# Finding the biaxial strain in its plane that gives InSe (single layer) a target band gap

At what biaxial strain in its plane does the band gap of InSe (single layer) come to 1.914 eV, within 0.030 eV? To find out, we ran PBEsol calculations in FLEUR at several settings. Runs are only possible at the following settings: -1.5, -0.75, 0, +0.75 and +1.5 %.

A first run at 0 % comes out at 1.648 eV. Because the result is too low and the trend is not yet known, a second calculation follows at +0.75 %, with 1.516 eV. Fitting a straight line through the two most recent results gives about -1.51 %, and the nearest setting, -1.5 %, yields 1.912 eV. This lies within the tolerance of the target, so the search ends here, after three runs.